Calculations with HSE06 in VASP are made, candidate by candidate, to find which of 12 crystals that contain tin reaches a minimum direct gap of 2.16 eV within 0.10 eV. The crystal structures had been relaxed beforehand with PBEsol.

For every candidate, the mean atomic mass is available in advance, as listed here.

<table>
<tr><th>candidate</th><th>structure</th><th>mean atomic mass (u)</th></tr>
<tr><td>BeSnS2</td><td>P3m1</td><td>48</td></tr>
<tr><td>Ti2SiSnO8</td><td>Pmmm</td><td>31</td></tr>
<tr><td>InSnBr3</td><td>Pnma</td><td>95</td></tr>
<tr><td>TiCd2SnO6</td><td>R3</td><td>49</td></tr>
<tr><td>MgZnSn2O6</td><td>R3</td><td>42</td></tr>
<tr><td>Si3SnO8</td><td>P3m1</td><td>28</td></tr>
<tr><td>Sn2Pb4Sb2O13</td><td>Imm2</td><td>72</td></tr>
<tr><td>SnSiO4</td><td>I-4m2</td><td>35</td></tr>
<tr><td>Ag2HgSnSe4</td><td>I-42m</td><td>106</td></tr>
<tr><td>SnSiO4</td><td>F-43m</td><td>35</td></tr>
<tr><td>BaSn2PbO6</td><td>P4/mmm</td><td>68</td></tr>
<tr><td>SnSO</td><td>P2_13</td><td>56</td></tr>
</table>

Among crystals that contain tin, a higher mean atomic mass has mostly gone with a smaller minimum direct gap in earlier results. The choice of candidate is guided by this.

For Ag2HgSnSe4, the first candidate, a minimum direct gap of 0.33 eV is obtained. A lower mean atomic mass is sought because the last value is too low. The candidate BaSn2PbO6 (68 u) is taken and gives 3.60 eV. A higher mean atomic mass is sought because the last value is too high. The candidate InSnBr3 (95 u) is taken and gives 2.69 eV. For the target of 2.16 eV, the mean atomic mass of the wanted crystal is placed between 95 u and 106 u by the results so far and the search rule. No remaining candidate was found in this range. Of the three runs made, the closest result was given by InSnBr3, at 2.69 eV.